### Finding the biaxial strain in the (001) plane that gives W4Se3S5 (Pm) a target mean nearest-neighbour distance

At which biaxial strain in the (001) plane does the mean nearest-neighbour distance of W4Se3S5 (Pm) reach 2.450 Å, within 0.001 Å? I answer this with PET-OMat-S+D3(BJ) calculations in UPET 0.3.1. I can give results for 0, +1, +2 and +3 % only, since these are the settings at which runs are possible.

The run at 0 % comes first and gives 2.438 Å. The last result was too low. Since stretching a crystal usually moves its atoms apart, the target lies toward +1 %, and that run gave 2.444 Å. From a straight line through the last two points, the target should lie at about +2.0 %. The closest setting I can use is +2 %, and it gives 2.450 Å. With this, the search is done. The result is within the tolerance, and it took three runs.